## Search over strain along [001] under uniaxial stress for a prescribed volume per atom in SbO2 (C2/c)

Calculations with PBEsol in VASP were used to find the strain along [001] under uniaxial stress that brings the volume per atom of SbO2 (C2/c) to 12.826 Å³ within 0.010 Å³. Within this data set, the setting takes the values -0.8, 0, +0.8 and +1.6 % only.

A first run was made at 0 %. It gives 12.758 Å³. The value obtained so far is too low, and stretching a crystal usually gives it more volume. The search therefore moved to +1.6 %, where the result is 12.912 Å³. The last two results, connected by a straight line, meet the target at about +0.71 %. At +0.8 %, the closest available setting, the result is 12.833 Å³. This meets the target within the tolerance, so the search terminates.